# Which of the films that contain cadmium has the wanted ionisation energy

Target: an ionisation energy of 5.526 eV, within 0.050 eV. Candidates: 10 films that contain cadmium. Each is calculated in turn with PBEsol in VASP. Band gap for each candidate, from earlier calculations:

| candidate | crystal structure | film | band gap (eV) |
|---|---|---|---|
| MgCd3Te2S2(11-20) | R3m | 4.3 Å | 2.24 |
| K2ZnCdBi2(11-20) | P-6m2 | 9.6 Å | 0.63 |
| Zn2Cd2SeS3(11-20) | R3m | 10.0 Å | 1.69 |
| Mg2Cd3Te5(11-20) | R3m | 9.2 Å | 1.80 |
| MgZn3Cd2S6(10-10) | P31m | 5.9 Å | 2.52 |
| Cd3Hg2Se5(100) | I-4m2 | 8.7 Å | 0.95 |
| CdCl2(001) | Pnnm | 7.8 Å | 2.93 |
| CdPbSeS(11-20) | R3m | 8.0 Å | 1.54 |
| MgCd2C3N6(010) | C2/m | 15.5 Å | 2.31 |
| Zn3Cd2SeS4(11-20) | R3m | 5.9 Å | 1.96 |

Earlier results for films that contain cadmium show that a larger band gap mostly goes with a higher ionisation energy. This guides the choice.

Run 1 is Zn2Cd2SeS3(11-20). Its ionisation energy comes out as 5.848 eV. That is too high. So the next candidate has a smaller band gap: Cd3Hg2Se5(100), with 0.95 eV. It gives 5.527 eV. With 5.527 eV, Cd3Hg2Se5(100) is close enough to 5.526 eV. The search ends after two runs.